**Tuning the ionisation energy of GaP (zinc blende) through the thickness of a film with (110) faces**

For GaP (zinc blende), the thickness of a film with (110) faces is varied until the ionisation energy reaches 5.32 eV within 0.01 eV, with each run calculated by PBE+D4 in CP2K 2026.2. Before these calculations, the structures were relaxed with a different method, PBEsol. At settings other than 3.8, 5.8, 7.7 and 9.6 Å, no runs could be done.

At 5.8 Å, the first calculation gives 5.38 eV.
This lies above the target. To find out which way to go, a second run is made at 9.6 Å, and it gives 5.32 eV.
The result lies close enough to 5.32 eV to count as a match, and the search stopped here.